# ThGa4Co (Cmcm): volume per atom against strain along [001] under uniaxial stress

At which strain along [001] under uniaxial stress does the volume per atom of ThGa4Co (Cmcm) reach 17.095 Å³, within 0.010 Å³? Calculations with PBEsol in the unnamed plane-wave code answer this. The choice of setting is limited to -4.5, -3, -1.5 and 0 %.

We begin at 0 % and get 17.264 Å³. The value so far is too high. We know that stretching a crystal usually gives it more volume. So the next setting is −3 %. It gives 17.093 Å³.

This meets the target 17.095 Å³. No further runs are needed. Interpolation between the runs puts exactly 17.095 Å³ at about −2.96 %.